The task is to pick, from 8 crystals that contain sulfur, one with an effective electron mass of 0.23 mₑ, allowing 0.01 mₑ either way. The effective electron mass of each candidate is calculated with r2SCAN+rVV10 in VASP, one at a time. Keep in mind that a different method, rVV10, was used to relax the crystal structures before these calculations were done.

For each candidate, the minimum direct gap is known from previous calculations. These values are collected here.

```
candidate,minimum direct gap (eV)
ZrSn3S8 (P-3m1),1.8
WS2 (P6_3/mmc),1.8
In2SiS3 (P-1),2.0
GeBiSb3S7 (P3m1),0.6
Ge4TeSe2S (Pm),0.9
WMo3S12 (Pm),1.1
InGeSb3S7 (P3m1),0.7
GeBi2Te2S2 (R3m),1.1
```

For crystals that contain sulfur, earlier results show that the minimum direct gap and the effective electron mass mostly rise together, so that a larger minimum direct gap goes with a larger effective electron mass. We used this trend to pick the next candidate.

We begin the search with ZrSn3S8 and obtain an effective electron mass of 0.56 mₑ. This is too high, so we next take a crystal with a smaller minimum direct gap: WMo3S12, whose minimum direct gap is 1.1 eV. It gives 2.32 mₑ. Against the rule of thumb, WMo3S12 takes us further from the target. The minimum direct gap is clearly not the whole story, but the search goes on. We need to bring the value down, so the next crystal should have a smaller minimum direct gap. We pick GeBiSb3S7 (0.6 eV) and get 0.23 mₑ. This is the crystal we were looking for, so the search ends here after three runs.